A target band gap among crystals of space group Cmcm that contain tellurium

Which of 8 crystals of space group Cmcm that contain tellurium has a band gap of 0.502 eV, within 0.100 eV? The band gap is calculated with r2SCAN in VASP 6.6.1, one candidate at a time.

Earlier calculations give the volume per atom of each candidate, as listed below.

| candidate | volume per atom (Å³) |
|---|---|
| CaTeO4 | 15.29 |
| K2TeOF4 | 17.32 |
| Ag2Te | 26.72 |
| AlIn3Te4 | 33.20 |
| Li2TeO4 | 11.84 |
| CsLuCdTe3 | 37.63 |
| GaIn3Te4 | 32.82 |
| CaTe4S | 36.90 |

Earlier results for crystals of space group Cmcm that contain tellurium show that those with a larger volume per atom mostly have a smaller band gap, and this guides the choice.

1. Calculated first, Li2TeO4 gives a band gap of 2.831 eV.
2. Since the value is too high, Ag2Te follows, with its larger volume per atom of 26.72 Å³. The result is 0.545 eV.

This crystal meets the target within the tolerance, which ends the search.